The task: find the share of In replaced by Al at which GaInSb2 (P3m1) has a longitudinal speed of sound of 3.572 km/s, within 0.030 km/s. We use PET-OMAD-S in UPET for each run. The calculations can be done at 0, 33.3, 66.7 and 100 %. No other settings are available.

At 66.7 %, the first run gives 3.970 km/s. The result is too high. To see which way to go, we need a second run. At 33.3 % we get 3.723 km/s. A straight line through the last two points meets the target at roughly 13 %. So we try 0 % next. The result is 3.577 km/s. That falls within the tolerance. We are done after three runs.